At which biaxial strain in the (0001) plane does the mean nearest-neighbour distance of BN (P6_3/mmc) reach 1.458 Å, within 0.003 Å? We answer this with LDA calculations in CP2K 2026.2. Only the settings -1.5, 0, +1.5 and +3 % can be used.

The first run, at 0 %, gives 1.437 Å. The last result is too low, and stretching a crystal usually moves its atoms apart. The next setting is +1.5 %. It yields 1.459 Å. This value is within the tolerance of the target. The search took two runs in total. The exact target of 1.458 Å lies at about +1.43 %, by interpolation between runs.